We now ask at which pressure the lattice parameter c of AsI3 (R-3) reaches 19.77 Å, to within 0.05 Å, and we answer this with calculations using r2SCAN+D3(BJ) in VASP. Here the choice is limited: a run can be performed at 0, 0.5, 1 and 1.5 GPa, and at no other setting.

Starting at 0 GPa, we obtain 20.66 Å. We know that pressure usually shortens the lattice parameters. With the current value too high, this points us toward 0.5 GPa, and the run there gives 20.07 Å. We are moving in the right direction but have not gone far enough. Continuing to 1 GPa, we obtain 19.78 Å. The run at 1 GPa gives 19.78 Å, which meets the target, so we stop here after three runs.